A target volume per atom for ZrTi2VC4 (Pmmm): search over the biaxial strain in the (001) plane

The biaxial strain in the (001) plane is sought at which the volume per atom of ZrTi2VC4 (Pmmm) reaches 10.446 Å³, within 0.030 Å³. This is answered by calculations with PBE in VASP. Available settings: -3.6, -2.4, -1.2 and 0 %. No other settings can be run.

First, 0 % is tried. It gives 10.613 Å³. The present value is too high. The side to search is set by a known relation: stretching a crystal usually gives it more volume. Accordingly −1.2 % is used. It yields 10.430 Å³. The tolerance is met, so no further runs are needed.